**Which of the crystals of three elements has the wanted minimum direct gap**

Here the candidates are 11 crystals of three elements, and the target is a minimum direct gap of 0.870 eV within 0.080 eV. We compute it with LMBJ in VASP for one crystal at a time. Before the calculations, all structures were relaxed with a different method, r2SCAN. The table lists the mean atomic mass of the candidates, which is known in advance.

```
candidate     structure  mean atomic mass (u)
Al3As2P           I-4m2                  43.6
ZnCd3Se4           P3m1                  89.8
LiZnP      half-Heusler                  34.4
CaWS4            I4_1/a                  58.7
ZnCd3Te4           P3m1                 114.1
In2GeTe           I-42d                 107.5
Zr3HfO8            R-3m                  48.3
NbRhSi     half-Heusler                  74.6
B2SeC             I-42d                  28.2
Ga3Sb2As           Imm2                  87.9
NbRhSn     half-Heusler                 104.8
```

Previous results for crystals of three elements indicate that the minimum direct gap is mostly smaller when the mean atomic mass is higher. That helps us choose among the candidates.

1. Starting with Al3As2P, we find a minimum direct gap of 2.486 eV.
2. The value exceeds the target, so Ga3Sb2As, with a higher mean atomic mass of 87.9 u, comes next and gives 0.749 eV.
3. As the value falls short of the target, the next candidate is chosen with a lower mean atomic mass. This is NbRhSi (74.6 u), which yields 0.826 eV.

We have found the crystal we were looking for, after three runs.